Search over biaxial strain in the (100) plane for a target minimum direct gap in Nb2O5 (C2/m)

This section describes a search for the biaxial strain in the (100) plane that brings the minimum direct gap of Nb2O5 (C2/m) to 3.43 eV, within a tolerance of 0.01 eV. All runs used r2SCAN+rVV10 in the unnamed plane-wave code. Runs could be performed only at -1.5, -0.75, 0, +0.75 and +1.5 %.

We started at 0 %, which gives 3.35 eV. The value is below the target. Since one run alone cannot tell us which way to go, we tried +0.75 % next and obtained 3.40 eV.

The linear estimate based on the last two runs is about +1.20 %. At +1.5 %, the nearest setting available, the result is 3.43 eV. That result lies within the tolerance, so the search stops after three runs.